### Locating the biaxial strain in its plane that yields a desired mean nearest-neighbour distance for ReMoS4 (single layer)

At which biaxial strain in its plane does the mean nearest-neighbour distance of ReMoS4 (single layer) reach 2.381 Å, within 0.001 Å? We answer this with MACE-MPA-0 calculations in MACE 0.3.16. Runs can be carried out only at -2.4, -1.2, 0, +1.2 and +2.4 %, with no intermediate settings.

The search begins at 0 %, with a result of 2.390 Å.

The value obtained so far is too high. It is known that stretching a crystal usually moves its atoms apart, so the search moves to −1.2 % and obtains 2.385 Å.

From a straight line through the last two runs, the target lies near −2.2 %. Running at the nearest setting, −2.4 %, yields 2.381 Å.

This value falls inside the tolerance, which concludes the search.

All runs described above are listed below in the order performed.

```
strain (%),mean nearest-neighbour distance (Å)
0,2.390
-1.2,2.385
-2.4,2.381
```